The question is simple: for which biaxial strain in the (111) plane does the mean nearest-neighbour distance of CdTe (rock salt) come to 3.026 Å, within a margin of 0.001 Å? Calculations with vdW-DF3-opt2 in Quantum ESPRESSO 7.5 supply the answer. Any answer has to come from a short list, since runs are available at -1.5, -0.75, 0, +0.75 and +1.5 % and nowhere in between.

Starting at +0.75 %, we obtain 3.033 Å. So far the value is too high. Since stretching a crystal usually moves its atoms apart, the next setting to try is -0.75 %, which gives 3.019 Å.

A straight line through the last two runs reaches the target at about 0.00 %. The nearest available setting is 0 %, which gives 3.026 Å. That is within the tolerance, so the search stops here.

The table below lists every calculation described above, in the order in which it was carried out.

| strain (%) | mean nearest-neighbour distance (Å) |
|---|---|
| 0.75 | 3.033 |
| -0.75 | 3.019 |
| 0 | 3.026 |